# Finding the strain along [100] under uniaxial stress at which Si3Ge3SnC (Cm) reaches a target volume per atom

Target: a volume per atom of 18.848 Å³ (tolerance 0.010 Å³) for Si3Ge3SnC (Cm), to be reached by adjusting the strain along [100] under uniaxial stress. Method PET-OMAD-S+D3(BJ), code UPET 0.3.1. The available settings are -1, 0, +1 and +2 %, and runs at any other setting are not possible.

At 0 %, the result is 18.767 Å³. Because stretching a crystal usually gives it more volume, a value that is too low calls for a move toward +2 %. That run gives 18.926 Å³. A linear estimate from the last two runs puts the target near +1.0 %. The next run is at +1 %, the closest setting available, and gives 18.852 Å³. This matches the target within tolerance. Three runs in total.